At which biaxial strain in the (001) plane does the volume per atom of CoNiSi4 (P4/mmm) come to 12.818 Å³, within a tolerance of 0.020 Å³? To answer this, a series of MACE-MPA-0 calculations was run in MACE. Calculations are available only at -3.6, -2.4, -1.2 and 0 %, so the answer can be given only in terms of these settings.

The first run, at 0 %, gives 13.136 Å³. The value obtained so far is too high, and since stretching a crystal usually gives it more volume, the next run was placed at −2.4 %, which gave 12.936 Å³.

From a straight line through the last two results, the target should be reached at about −3.8 %, and the run at the nearest available setting, −3.6 %, yields 12.827 Å³. With this value inside the tolerance, the search is complete, having taken three runs in total.